Determination of the isotropic strain at which PbTiO3 (P4mm) attains a specified band gap

Calculations with r2SCAN in the unnamed plane-wave code are used to establish the isotropic strain that gives PbTiO3 (P4mm) a band gap of 2.09 eV, to within 0.02 eV. No settings other than -5.06, -4.18, -0.83, 0, +2.31, +5.26 and +5.83 % are available for runs.

A first calculation is made at 0 %, with the result 2.15 eV.

The value is above the target, and the direction of change is not yet known, so +2.31 % is tried next. It gives 2.26 eV.

On a straight line through the last two results the target lies near -1.26 %. This is approximated by -0.83 %, which gives 2.10 eV.

The result agrees with the target, 2.09 eV, to within the tolerance. The search is therefore stopped.

The calculations referred to above are collected in the table that follows, listed in sequence.

```
strain (%),band gap (eV)
0,2.15
2.31,2.26
-0.83,2.10
```